Among 11 crystals that contain oxygen, one with a Young's modulus of 45 GPa (tolerance 6 GPa) is sought. Each candidate is calculated separately, SevenNet-l3i5 in SevenNet 0.13.0. Known formation energies of the candidates, from earlier calculations:

\begin{tabular}{lrr}
\hline
candidate & structure & formation energy (eV/atom) \\
\hline
Al2CO & R3m & -1.149 \\
La3LuZr4O14 & R-3m & -3.446 \\
MgZnO2 & Cm & -2.037 \\
Zn3Cu2O5 & R3m & -1.006 \\
La2ScInO6 & C2/m & -3.004 \\
KLaIrO4 & I4mm & -1.842 \\
Mg3AlGaO6 & R3m & -2.464 \\
Lu2Zr2O7 & Fd-3m & -3.399 \\
LiAu7O4 & C2/m & -0.243 \\
ZnSiO3 & R32 & -2.009 \\
BaLaRu2O6 & Fm-3m & -1.836 \\
\hline
\end{tabular}

Earlier results for crystals that contain oxygen show that those with a higher formation energy mostly have a lower Young's modulus. This guides the choice of the next candidate.

BaLaRu2O6 is calculated first and gives 152 GPa. Too high, so a crystal with a higher formation energy is next: LiAu7O4 (formation energy −0.243 eV/atom). It gives 19 GPa. Below target. Next is Zn3Cu2O5, with a lower formation energy of −1.006 eV/atom: 45 GPa. The result is close enough to 45 GPa, and the search ends with this crystal.